## Matching a wanted shear modulus within crystals that contain barium

Among 13 crystals that contain barium, the workflow searches for one with a shear modulus of 70 GPa within 3 GPa. The shear modulus is obtained from MACE-MPA-0 calculations in MACE, one candidate at a time. Previous calculations have determined the formation energy of each candidate. These values are collected in the table below.

| candidate | structure | formation energy (eV/atom) |
|---|---|---|
| Ba2CaHf3O9 | P4/mmm | −3.486 |
| BaCaHf2O6 | Pmm2 | −3.475 |
| Ba2NaLiPd2H6 | P-3m1 | −0.459 |
| Ba3Bi2O6 | I4/mmm | −2.143 |
| Ba3Nb2PbO9 | P-3m1 | −2.709 |
| Ba3ZrRu2O9 | P4/mmm | −2.361 |
| BaSrHfSnO6 | P4/nmm | −2.928 |
| Ba3HfPb2O9 | P4/mmm | −2.389 |
| BaMgSO | Cmcm | −2.216 |
| Ba3FeN3 | P6_3/m | −0.601 |
| Ba2Ca2BiSbS | I4mm | −1.343 |
| BaSrZrRuO6 | Cm | −2.517 |
| BaSrGe2O6 | P4/mmm | −2.274 |

Earlier results for crystals that contain barium show that those with a higher formation energy mostly have a lower shear modulus. The next candidate is chosen with this in mind.

The first calculation is for Ba2Ca2BiSbS. Its shear modulus comes out as 20 GPa.

To bring the value up, the next candidate should have a lower formation energy. The choice is Ba3Nb2PbO9, at −2.709 eV/atom, which gives 45 GPa.

The result is below the target. The search therefore moves to a crystal with a lower formation energy, BaCaHf2O6 (−3.475 eV/atom), which gives 72 GPa.

This value matches 70 GPa within the tolerance, so this crystal is the one that was looked for.